## Adjusting the strain along [100] under uniaxial stress to obtain a chosen uniaxial stress for TiNb3Ru4 (Cmmm)

The question addressed by these PBE calculations in Quantum ESPRESSO is at which strain along [100] under uniaxial stress the uniaxial stress of TiNb3Ru4 (Cmmm) equals 2.21 GPa, within a tolerance of 0.40 GPa. Only the settings -2, -1, +1 and +2 % were available for the runs.

At −1 %, the first calculation gives a value of −1.77 GPa.
At this point the result is too low. It is known that more stretching needs more tensile stress. This points the search toward +1 %, where the value is 2.03 GPa.
This meets the target of 2.21 GPa within the tolerance, so the search stops after two runs.